Which of 11 crystals that contain magnesium has a mean nearest-neighbour distance of 2.863 Å within 0.030 Å? Mean nearest-neighbour distance is calculated one candidate at a time with PBE in VASP. Mean atomic mass, already known, for each candidate:

```
candidate     structure  mean atomic mass (u)
Mg2Zn2GeO5          R3m                    33
Mg6Sb3As             Cm                    59
MgCuSeS            Pmm2                    50
MgCu2N2           P-3m1                    36
MgW2        cubic Laves                   131
MgSiO3             Pnma                    20
CsRbMg2Cl6        P-6m2                    48
Mg3HgSe2S2           Cm                    62
Mg2Co3GeO6         P3m1                    33
SrMgH4           Cmc2_1                    19
MgCdGe2O6            R3                    38
```

Earlier results for crystals that contain magnesium show that a higher mean atomic mass mostly goes with a larger mean nearest-neighbour distance. This guides the choice of candidates.

Starting with Mg2Co3GeO6: mean nearest-neighbour distance 2.139 Å. Below the target, so a higher mean atomic mass is tried next. Mg3HgSe2S2, at 62 u, gives 2.531 Å. Since the target is undershot, the next candidate is MgW2, whose mean atomic mass is higher at 131 u, and it returns 2.842 Å. This crystal is the one looked for, and the search ends here.